## The pressure at which WMoTe4 (P-6m2) reaches the volume per atom I was after

Using rev-vdW-DF2 in Quantum ESPRESSO, I looked for the pressure at which the volume per atom of WMoTe4 (P-6m2) equals 24.46 Å³ to within 0.10 Å³. I could only run the calculations at 0, 1, 2, 3 and 4 GPa, so the answer has to come from those settings.

At 0 GPa, the result is 25.66 Å³. So far the value was too high. It is well established that pressure lowers the volume per atom, so the next setting to try was 2 GPa, and it gave 24.50 Å³. That result lies within the tolerance, so two runs were all it took.